The question is which of 14 crystals of three elements has a band gap of 1.36 eV, within 0.20 eV. The band gap is calculated with TPSS in VASP, one candidate at a time. Before these calculations, all structures had been relaxed with PBEsol. Below is the mean atomic mass of each candidate, known before the search.

```
candidate,mean atomic mass (u)
ScInO3 (P6_3/mmc),41.6
KCu3O2 (R-3m),43.6
CoReGe2 (P2_1),97.6
Nb6GePb (P-6m2),104.7
Al5GaAs6 (P3m1),54.5
TaNbC2 (R3m),74.5
HfNbN2 (P4/mmm),74.9
MnCoNi6 (Pmm2),58.3
Pb2SeS (P4/mmm),131.4
EuLuCl6 (P-6),67.5
LuBO3 (R-3c),46.8
CaZn2P2 (P-3m1),46.6
BaSO3 (P2_1/m),43.5
ScAlN2 (P-4m2),25.0
```

Earlier results for crystals of three elements show a trend. Those with a higher mean atomic mass mostly have a smaller band gap. This trend guides the choice of candidates.

Candidate one is TaNbC2. Its calculated band gap is 0.00 eV.

The value is too low. The next crystal, Al5GaAs6, has a lower mean atomic mass of 54.5 u. The result is 1.36 eV.

This crystal is the one that was searched for.